### Finding the biaxial strain in the (001) plane that gives Mg3ZnO4 (C2/m) a chosen maximum zone-centre phonon frequency without LO shift

The question now is at which biaxial strain in the (001) plane the maximum zone-centre phonon frequency without LO shift of Mg3ZnO4 (C2/m) reaches 684.24 cm⁻¹, to within 1.00 cm⁻¹. I answer it with rigid-ion Morse calculations in LAMMPS. The runs I have available cover 0, +0.5, +1 and +1.5 % and nothing in between.

At +0.5 % I obtain 690.90 cm⁻¹. The value is too high. With only one run I cannot yet tell in which direction to move, so I make a second run at +1.5 %, which gives 678.12 cm⁻¹. From a straight line through the two latest points I estimate about +1.02 %. So I run at +1 %, the nearest setting available, and find 684.41 cm⁻¹. This is near enough to 684.24 cm⁻¹, and the search is finished.

All the runs I went through are set out below in the order in which they were done.

```
strain (%)  max. phonon at Γ, no LO shift (cm⁻¹)
0.5                                       690.90
1.5                                       678.12
1                                         684.41
```